Determination of the strain along the line at right angles to a shortest lattice vector under uniaxial stress that yields a target mean nearest-neighbour distance in PtSnSe4 (single layer)

For PtSnSe4 (single layer), the strain along the line at right angles to a shortest lattice vector under uniaxial stress is sought that yields a mean nearest-neighbour distance of 2.570 Å, with a tolerance of 0.001 Å. Answers are obtained from PBE calculations carried out with GPAW. Calculations could be carried out only at -1.2, 0, +1.2 and +2.4 %.

An initial calculation at -1.2 % yields 2.566 Å.

The current value is too low. As stretching a crystal usually moves its atoms apart, the appropriate next setting is +1.2 %, for which the calculation returned 2.575 Å.

From a linear estimate through the last two points, the target is expected near -0.1 %. We therefore run at 0 %, the closest available setting, and obtain 2.570 Å.

This falls within the tolerance, and the search is accordingly concluded.